### Finding the pressure that gives AlBiO3 (cubic perovskite) a chosen density

The question now is at which pressure the density of AlBiO3 (cubic perovskite) reaches 8.99 g/cm³, to within 0.02 g/cm³. I answer it with r2SCAN calculations in the unnamed plane-wave code. Keep in mind that the only settings I am able to compute are 0, 2.5, 5 and 10 GPa.

My first calculation is at 0 GPa. It gives 8.89 g/cm³.
Since the value is too low and pressure raises the density, I shift to 2.5 GPa. The result there is 8.99 g/cm³.
This is near enough to 8.99 g/cm³, and the search is finished.